The search concerned 12 crystals of four elements. A formation energy of -1.834 eV/atom, with a tolerance of 0.100 eV/atom, was to be found, and the candidates were calculated one at a time at the HSE06 level with the unnamed code. Known values of the mean atomic mass for the candidates are listed as follows.

| candidate | structure | mean atomic mass (u) |
|---|---|---|
| ZrTaCN | R3m | 74.5 |
| Ba3SrCaO5 | Cm | 62.0 |
| TaNb5Co4Cu2 | I4/mmm | 84.0 |
| Sr4MnCuO6 | C2/m | 47.1 |
| CdCu2SnS4 | I-42m | 60.8 |
| Zr3Ti3SiGe2 | P-62m | 65.6 |
| BeAg2SnS4 | I-4 | 59.0 |
| AlGa3Sb3P | Pmm2 | 79.1 |
| Ca2AlAgTe4 | I-42m | 90.7 |
| Ba2GaIn3O8 | P3 | 58.3 |
| Ba2Al3GaO8 | P3 | 39.5 |
| Zr2TiSiO8 | Cmm2 | 32.2 |

Since, for crystals of four elements, a higher mean atomic mass has mostly been accompanied by a higher formation energy in earlier results, candidates are chosen with this in view.

1. The calculations began with Ca2AlAgTe4, whose formation energy came out as -1.004 eV/atom.
2. Since the last result was too high, a candidate with a lower mean atomic mass was taken. For AlGa3Sb3P (79.1 u), -0.296 eV/atom was obtained.
3. Against expectation, the value for AlGa3Sb3P lies further from the target. Evidently the mean atomic mass does not determine the outcome alone. The search was continued. A result above the target was obtained, so Ba2GaIn3O8 was selected, having a lower mean atomic mass of 58.3 u. The calculation gave -1.895 eV/atom.

This crystal meets the tolerance and is recorded as the result of the search, which required three runs.